This section determines the strain along [11-20] under uniaxial stress at which HfSe2 (CdI2 type) attains a mean nearest-neighbour distance of 2.6649 Å, with a tolerance of 0.0007 Å. All runs use rev-vdW-DF2 in Quantum ESPRESSO. The available runs are limited to -2.4, -1.6, -0.8 and 0 %.

The first run, at 0 %, gives 2.6699 Å. The current value is too high. Since stretching a crystal usually moves its atoms apart, the setting should move accordingly. The next run uses -0.8 %. Its value is 2.6653 Å. This value is close enough to the target of 2.6649 Å. No further run is needed.